For Te (P3_221), what strain along [0001] under uniaxial stress gives a minimum direct gap of 0.276 eV within 0.020 eV? Calculations with r2SCAN, done in VASP, will tell us. Runs were not possible at arbitrary settings. We could use 0, +1.2, +2.4 and +3.6 % and no others.

We begin at 0 % and obtain 0.514 eV. With the starting setting at one extreme and its result too high, the remaining options all lay in one direction. Following that direction, +1.2 % was run next and gave 0.395 eV. Drawing a straight line through the last two results, we expect the target near +2.4 %. We take the closest setting we can, +2.4 %, and get 0.286 eV. This result meets the target within the tolerance, so we stopped the search at this point.

Here are the same runs again as a table, in the order in which they were made.

| strain (%) | minimum direct gap (eV) |
|---|---|
| 0 | 0.514 |
| 1.2 | 0.395 |
| 2.4 | 0.286 |